I have 13 crystals that contain oxygen to choose from and want one with a band gap of 3.34 eV, within 0.20 eV. The band gap is calculated with PBE in VASP 6.6.1, candidate by candidate. Before these calculations, I relaxed the crystal structures with r2SCAN. The following list shows the mean atomic mass of all candidates, which is available before the search begins.

```
candidate           mean atomic mass (u)
Li3Al2GaO6 (C2/m)                     20
ZrHfGe2O8 (C2/m)                      45
Ti2Pb3O7 (I4/mmm)                     69
BaSr2Sn3O6 (C2)                       64
Zn2PHO5 (P-1)                         27
Sc2O3 (P-3m1)                         28
LiBiO2 (R-3m)                         62
LuTaO4 (P-4m2)                        70
La2Ti2O7 (Cmc2_1)                     44
Y2O3 (P2_1/m)                         45
SiO2 (C222_1)                         20
Ba2ZrTiO6 (P4/mmm)                    51
Zr2HfPb3O9 (Cmmm)                     75
```

I choose the next candidate using a trend from earlier results: in crystals that contain oxygen, a higher mean atomic mass mostly comes with a smaller band gap.

First I calculate LuTaO4, which gives 2.52 eV.

To bring the value up, I go to a crystal with a lower mean atomic mass: BaSr2Sn3O6 (64 u). It gives 0.22 eV.

I expected BaSr2Sn3O6 to come closer, but its result moved away from the target. The mean atomic mass is clearly not all that counts, so I continue. To bring the value up, I go to a crystal with a lower mean atomic mass: Sc2O3 (28 u). It gives 3.44 eV.

This is the crystal I was looking for, so the search ends here.